Finding the biaxial strain in the (001) plane that gives WMo3N2 (Cm) a chosen density of states near the Fermi level

The aim is to find the biaxial strain in the (001) plane at which WMo3N2 (Cm) has a density of states near the Fermi level of 0.545 states/eV per atom, within 0.006 states/eV per atom. The runs were made with PBE in VASP 6.6.1. The choice is limited to -4.5, -3, -1.5 and 0 %, since these are the only settings at which runs can be made.

Starting at -4.5 %, the calculation gives 0.533 states/eV per atom.

The first run used a setting at one end of the available range, and its result was too low. Only settings on one side of it remain, so the next run uses -1.5 %, which gives 0.616 states/eV per atom.

Between -4.5 % and -1.5 % the value passes the target, so -3 % is tried next and gives 0.563 states/eV per atom.

Between -4.5 % and -3 %, two neighbouring settings, the result passes the target of 0.545 states/eV per atom, yet neither run lands within the tolerance. The best available setting is -4.5 %, which gives 0.533 states/eV per atom. Joining the two results with a straight line suggests about -3.9 %.